BaCoSO (Cmcm): adjusting biaxial strain in the (100) plane to reach a set density

Runs with PET-OMat-S in UPET search for the biaxial strain in the (100) plane that brings the density of BaCoSO (Cmcm) to 5.117 g/cm³, within 0.010 g/cm³. Runs are possible only at -2, -1, 0, +1 and +2 %.

A first calculation at +1 % returns 4.940 g/cm³. Current value: too low. It is known that stretching a crystal usually lowers its density. Accordingly, −1 % comes next and gives 5.087 g/cm³.

That step moved toward the target, not far enough. A run at −2 % yields 5.156 g/cm³. Between −2 % and −1 %, two neighbouring settings, the result passes 5.117 g/cm³. Neither is close enough. −1 % is nearest, with 5.087 g/cm³. By a straight line, the target would be reached at about −1.4 %.